For GaN (zinc blende), I searched for the strain along [001] under uniaxial stress that gives a band gap of 1.47 eV within 0.01 eV, using PBE in VASP 6.6.1. The setting can only take the values 0, +0.75, +1.5 and +2.25 %.

I began at 0 % and got 1.54 eV. Too high at the extreme setting means the remaining settings are all on one side. The next run uses +1.5 % and returns 1.48 eV. That is close enough to 1.47 eV to be within the tolerance, so no further runs are needed.